The aim here is to find which of 13 crystals of space group Fm-3m has an effective hole mass of 1.185 mₑ within 0.040 mₑ, calculating the effective hole mass with PBEsol in Quantum ESPRESSO for one candidate at a time.

Earlier calculations give the band gap of every candidate, and these values are collected in the following table.

<table>
<tr><th>candidate</th><th>band gap (eV)</th></tr>
<tr><td>HfTiPb2O6</td><td>2.4</td></tr>
<tr><td>Cs2AgBiBr6</td><td>1.1</td></tr>
<tr><td>K2TlBiCl6</td><td>1.7</td></tr>
<tr><td>Sr2MoPbO6</td><td>0.3</td></tr>
<tr><td>Cs2TlBiCl6</td><td>1.8</td></tr>
<tr><td>Li3P</td><td>1.5</td></tr>
<tr><td>Rb2TlBiCl6</td><td>1.7</td></tr>
<tr><td>CsTlCl3</td><td>0.7</td></tr>
<tr><td>Ba2ZrSnO6</td><td>4.1</td></tr>
<tr><td>Rb2KAsF6</td><td>4.5</td></tr>
<tr><td>Cs2CdPbBr6</td><td>1.6</td></tr>
<tr><td>Na3Sb</td><td>0.5</td></tr>
<tr><td>Ca2ZrTiO6</td><td>2.5</td></tr>
</table>

Earlier results for crystals of space group Fm-3m show that those with a larger band gap mostly have a larger effective hole mass, and this guided the choice of candidates. Li3P is taken first, and its effective hole mass comes to 0.408 mₑ. Since the result lies below the target, the next candidate has a larger band gap. It is Ba2ZrSnO6, at 4.1 eV, and it gives 1.172 mₑ. This crystal meets the target within the tolerance and ends the search.